Goal: a density of 3.84 g/cm³ for Sc2O3 (R-3c), within 0.01 g/cm³, by adjusting the pressure. Calculations: MACE-MPA-0, MACE 0.3.16. The only settings available for runs are 0, 2, 4 and 6 GPa.

I started at 6 GPa, which gives 3.97 g/cm³. The result so far is too high. Since pressure raises the density, I moved to 2 GPa, which gives 3.88 g/cm³. The linear estimate from the last two points is about 0.2 GPa. I ran the closest available setting, 0 GPa, and got 3.83 g/cm³. The target of 3.84 g/cm³ is met within the tolerance, and the search stops.